To find which of 8 crystals of space group I2_12_12_1 that contain sulfur reaches a lattice parameter c of 10.6809 Å to within 0.0500 Å, candidates were calculated in turn using PET-OMat-S+D3(BJ) as implemented in UPET.

Each candidate's mean atomic mass, which is known in advance, appears in the following table.

| candidate | mean atomic mass (u) |
|---|---|
| GaAgTeS | 84.31 |
| AlAgSeS | 61.47 |
| MgZnSeS | 50.18 |
| GaAgSeS | 72.16 |
| InAgTeS | 95.59 |
| ScAgTeS | 78.12 |
| ZnCdSeS | 72.21 |
| InAgSeS | 83.43 |

In earlier results for crystals of space group I2_12_12_1 that contain sulfur, the mean atomic mass and the lattice parameter c mostly rise together, and this relation guided which candidate came next. The first candidate is InAgTeS, whose lattice parameter c comes out as 11.9759 Å. Too high a value calls for a lower mean atomic mass, so AlAgSeS, with 61.47 u, follows and gives 10.5915 Å. The result lies below the target, and the search moves to a higher mean atomic mass. For GaAgSeS (72.16 u) the calculation yields 10.6823 Å. This crystal is therefore the one that was sought, and the search ended there.